# Finding the thickness of a film with (10-11) faces at which SrMg2As2 (P-3m1) reaches a chosen ionisation energy

Here I looked for the thickness of a film with (10-11) faces that gives SrMg2As2 (P-3m1) an ionisation energy of 3.93 eV, allowing a deviation of 0.01 eV. All runs used PBEsol in the unnamed plane-wave code. Since the calculations can only be done at 6.8, 10.1, 13.5 and 16.9 Å, the question really comes down to which of these settings gets closest.

Starting at 10.1 Å, the value is 3.88 eV. That lies below the target, and from one run there is no way to know the right direction. So I checked 16.9 Å, and it gives 3.85 eV. That step went the wrong way, so the next run is at 6.8 Å, on the other side. It gives 3.93 eV. That is within the tolerance, so the search stops here.

The table below collects all of these runs, in the sequence in which they were carried out.

```
thickness (Å)  ionisation energy (eV)
10.1                             3.88
16.9                             3.85
6.8                              3.93
```